The biaxial strain in the (001) plane is sought at which the volume per atom of Cd3SeS2 (P2/m) comes to 20.11 Å³, to within 0.03 Å³. Runs use PBEsol with Quantum ESPRESSO. The entries for this crystal cover -2.4, -1.6, -0.8 and 0 % and no other settings.

At 0 %, the starting point, the result is 20.65 Å³.

The last result is too high. As stretching a crystal usually gives it more volume, the next candidate is −1.6 %, whose run gives 20.29 Å³.

A straight line through the last two runs reaches the target at about −2.40 %. The nearest available setting, −2.4 %, gives 20.12 Å³.

This value is close enough to 20.11 Å³, so no further runs are needed. Total: three runs.